Aim: to find the pressure at which the volume per atom of GeSe (rock salt) reaches 20.533 Å³, within 0.080 Å³. Method: PBEsol calculations in GPAW. Calculations can be carried out at the following settings only: 0, 1.5, 3, 4.5 and 6 GPa.

First setting: 0 GPa. Result: 21.419 Å³. At this stage the result is too high, and pressure lowers the volume per atom. Setting 1.5 GPa is therefore run next. It gives 20.975 Å³.

Drawing a straight line through the two latest results puts the target near 3.0 GPa, so the next run is at 3 GPa. It gives 20.574 Å³. This is within the tolerance, and the search ends.